At which biaxial strain in the (0001) plane does the density of GeSn3Te3Se (R3m) reach 6.408 g/cm³, within 0.005 g/cm³? We answer this with PBEsol calculations in Quantum ESPRESSO 7.5. Settings available for runs: -3, -2, -1 and 0 %. Intermediate values are not covered.

A first run at 0 % yields 6.305 g/cm³.

The value so far is too low. Since stretching a crystal usually lowers its density, the next setting is -1 %, which gives 6.350 g/cm³.

A linear estimate from the last two points puts the target near -2.3 %. We run at -2 %, the closest setting, and get 6.391 g/cm³.

The change was in the right direction but too small. A run at -3 % yields 6.417 g/cm³.

The closest result is 6.417 g/cm³ for -3 %, which is still outside the tolerance. Its neighbour setting gives a result on the other side of 6.408 g/cm³, so the target lies between -3 % and -2 %. A straight line through both results crosses the target at about -2.7 %.